Progress on finding the biaxial strain in the (001) plane that gives Co3Te4 (Fd-3m) the wanted mean nearest-neighbour distance

Our aim was to locate the biaxial strain in the (001) plane at which Co3Te4 (Fd-3m) has a mean nearest-neighbour distance of 2.487 Å, allowing a deviation of 0.001 Å, and we did this through a series of PBE calculations in VASP. The calculations could only be carried out at 0, +1, +2 and +3 %, so the answer has to be read from these settings.

We began at 0 % and obtained 2.463 Å.

The value obtained so far was too low, and since stretching a crystal usually moves its atoms apart, the search moved to +2 %, which gave 2.478 Å.

The last two runs, joined by a straight line, point to about +3.2 %. At +3 %, the nearest setting we could use, the calculation gave 2.487 Å.

This lies within the tolerance, so the search ended here after three runs.

The following table gathers the runs covered so far and keeps them in the order in which they were done.

```
strain (%)  mean nearest-neighbour distance (Å)
0                                         2.463
2                                         2.478
3                                         2.487
```